Calculations with PBEsol in VASP were used to find the pressure that brings the maximum zone-centre phonon frequency without LO shift of Y2PF3 (Cmmm) to 576.3 cm⁻¹ within 3.0 cm⁻¹. Calculations are available only at 0, 2, 4 and 6 GPa.

Starting at 0 GPa, the calculation gives 513.6 cm⁻¹. An end setting was used first and its value is too low. Only one side is left to search, and 2 GPa comes next, with 536.1 cm⁻¹. From a straight line through the previous two runs, the target is expected at about 5.6 GPa. The next run was therefore made at 6 GPa and gives 576.2 cm⁻¹. The result at 6 GPa, 576.2 cm⁻¹, lies within the tolerance, so the search ends after three runs.

The runs are collected below in the order in which they were made.

```json
[
  {"pressure (GPa)": 0, "max. phonon at Γ, no LO shift (cm⁻¹)": 513.6},
  {"pressure (GPa)": 2, "max. phonon at Γ, no LO shift (cm⁻¹)": 536.1},
  {"pressure (GPa)": 6, "max. phonon at Γ, no LO shift (cm⁻¹)": 576.2}
]
```